The target is an ionisation energy of 5.166 eV, within 0.030 eV, among 12 films that contain indium. Calculations with LDA in GPAW were done for one candidate at a time.

Earlier calculations give the band gap for every candidate, as shown in the following table.

| candidate | crystal structure | film | band gap (eV) |
|---|---|---|---|
| Al5InSb6(10-10) | P31m | 19.6 Å | 0.812 |
| ScIn3Te4(100) | – | 8 Å, Te at the surface | 0.601 |
| AlInCu2O4(010) | C2/m | 6.0 Å | 0.541 |
| InAlSb2(11-20) | R3m | 4.4 Å | 1.205 |
| InTlTe2(101) | I4/mcm | 8.1 Å | 0.692 |
| InBAs2(11-20) | R3m | 3.8 Å | 1.111 |
| AlInSbAs(11-20) | P3m1 | 8.5 Å | 0.990 |
| ScIn3Te2Se2(100) | – | 8 Å, Se at the surface | 0.818 |
| AlInAsP(11-20) | R3m | 4.0 Å | 1.791 |
| InAs(110) | zinc blende | 6.4 Å | 0.276 |
| Al2InSb2As(100) | I-4m2 | 4.3 Å | 0.927 |
| In2SbAs(11-20) | R3m | 8.8 Å | 0.716 |

Previous results indicate that, for films that contain indium, those with a larger band gap tend to have a higher ionisation energy as well. I used this to select the candidates.

I began with In2SbAs(11-20), which gives 4.898 eV. The value is below the target, so the next candidate has a larger band gap. This is InBAs2(11-20) (1.111 eV), which gives 5.486 eV. The last two results give a linear estimate of about 0.896 eV for the band gap. Among those left, Al2InSb2As(100) comes nearest at 0.927 eV, and its result is 5.044 eV. Based on a straight line through the last two results, the band gap needed is about 0.978 eV. The closest remaining candidate is AlInSbAs(11-20) (0.990 eV), giving 5.148 eV. As this falls within the tolerance, this crystal is the one sought, and no further crystals were examined.